The search covers 11 films with (100) faces. Its aim is an ionisation energy of 5.4 eV, within 0.1 eV. Each step is one calculation with r2SCAN in the unnamed code. Earlier calculations provide the band gap for all candidates. The table gives them.

| candidate | crystal structure | film | band gap (eV) |
|---|---|---|---|
| CsRbO2(100) | Imm2 | 8.4 Å | 1.42 |
| SrCl2(100) | Pnnm | 13.2 Å | 5.71 |
| HfO2(100) | P2_1/c | 5.0 Å | 4.16 |
| AlIn2BN4(100) | I-4 | 11.4 Å | 0.43 |
| GeSn4Te5(100) | I4 | 4.9 Å | 0.57 |
| Zn5TeSe2S2(100) | Imm2 | 6.0 Å | 1.91 |
| MgCdHg3S5(100) | Imm2 | 4.1 Å | 1.85 |
| TiO2(100) | P2_1/c | 9.4 Å | 2.71 |
| Cu2GeTeS2(100) | Imm2 | 7.8 Å | 0.53 |
| MgGa2SiN4(100) | I-42m | 11.4 Å | 0.46 |
| GaIn4Sb5(100) | I-4m2 | 9.3 Å | 0.76 |

For films with (100) faces, the band gap and the ionisation energy tend to rise together. A larger band gap usually means a higher ionisation energy. The search uses this pattern. For SrCl2(100), the first candidate, the ionisation energy is 7.8 eV. This is above the target. The next candidate should have a smaller band gap. The choice is HfO2(100) (4.16 eV), which gives 7.6 eV. The target is lower. Hence Zn5TeSe2S2(100) is tried, whose band gap is smaller at 1.91 eV. Its value is 5.4 eV. The crystal matches the target within the tolerance. No further candidates are needed.